The aim is to find the strain along [0001] under uniaxial stress that brings the mean nearest-neighbour distance of K3Au3Sb2 (R-3m) to 3.058 Å within 0.002 Å, using PBE calculations performed in VASP. The available runs are restricted to the settings -1.5, -0.75, 0, +0.75 and +1.5 %.

The initial run is made at 0 % and gives 3.069 Å.
As the current value is too high and stretching a crystal usually moves its atoms apart, the search moves to -0.75 %. The result there is 3.059 Å.
This lies within the tolerance, and the search is complete after two runs.